At which share of Ga replaced by Al does the density of GaP (zinc blende) reach 4.186 g/cm³, within 0.090 g/cm³? Calculations with PBEsol in VASP can answer this. Runs were possible at a fixed set of settings only. These were 0, 25, 50, 75 and 100 %.

At 25 %, the calculation gives 3.702 g/cm³. That is too low. One run does not show which way to go, so we try 0 %. It gives 4.165 g/cm³. That is within the tolerance, and the search ends.